# Point defects in crystals that contain selenium: search for a given change in volume per atom

Among 11 point defects in crystals that contain selenium, we looked for a change in volume per atom of -0.83 % to within 0.20 %, calculating one candidate at a time with PBE+D3(BJ) in VASP 6.6.1. The distance to the site's neighbours of each candidate was already known from earlier calculations and is listed below.

```
candidate    crystal structure                                                                defect  mean distance to neighbours (Å)
PtSnSeS3                    Pm                                            Ti-doped, cell of 24 atoms                            2.489
ZrHf3Te3Se5                 Pm                                             P-doped, cell of 24 atoms                            2.549
NbWTe2Se2                 P3m1                                            Mo-doped, cell of 24 atoms                            2.641
ZrHfSeS3                  P3m1                                            Te-doped, cell of 24 atoms                            2.883
TiMoTe2Se2               P-6m2  Sb-doped, −0.8% biaxial strain in the (0001) plane, cell of 24 atoms                            2.739
MoSeS                    P-3m1                                            As-doped, cell of 24 atoms                            2.553
HfTiSe2S2                P-3m1                                                              12.5% Br                            2.696
WMoSe4                   P-6m2                                                                25% Cl                            2.576
Pt2TeSeS2                   Pm                                            As-doped, cell of 24 atoms                            2.546
WMoSe2S2                  P3m1                                             I-doped, cell of 36 atoms                            2.751
WMo3Se5S3                 P3m1                                                               11.1% N                            2.022
```

Earlier results had shown that, for point defects in crystals that contain selenium, the distance to the site's neighbours and change in volume per atom mostly rise together, a larger distance to the site's neighbours going with a larger change in volume per atom. This informed the choice.

The search began with WMo3Se5S3 with 11.1% N. Its change in volume per atom was -1.07 %. The result fell short of the target, so we went to Ti-doped PtSnSeS3, whose distance to the site's neighbours of 2.489 Å is larger. It gave -2.24 %. Ti-doped PtSnSeS3 did not follow the rule of thumb: its result lay further from the target. The distance to the site's neighbours was not all that mattered, so we kept going. Since the result was too low, we chose Mo-doped NbWTe2Se2, with a larger distance to the site's neighbours (2.641 Å). Its result was -0.09 %. A linear estimate gave about 2.589 Å for the distance to the site's neighbours. The closest candidate left was WMoSe4 with 25% Cl, with 2.576 Å, and it came out at -0.72 %. So this was the crystal in question, found after four runs.